The question addressed here is at which biaxial strain in the (010) plane the strain normal to the plane of H4C9N2O (C2/m) comes to −0.200 % within 0.020 %. Calculations with HSE06+D3 in VASP 6.6.1 provide the answer. Runs can be carried out at -2, -1, +1 and +2 %, and at no other setting.

The opening run is made at +1 % and gives −0.168 %.

It is known that a crystal that is stretched in a plane usually gets thinner across it. As the result so far is too high, the search moves to +2 %, where the value is −0.249 %.

The search concludes without success. The target of −0.200 % lies between the values for the adjacent settings +1 % and +2 %, and both miss it by more than the tolerance. The closer value, −0.168 %, belongs to +1 %. A linear estimate puts the required setting at about +1.4 %.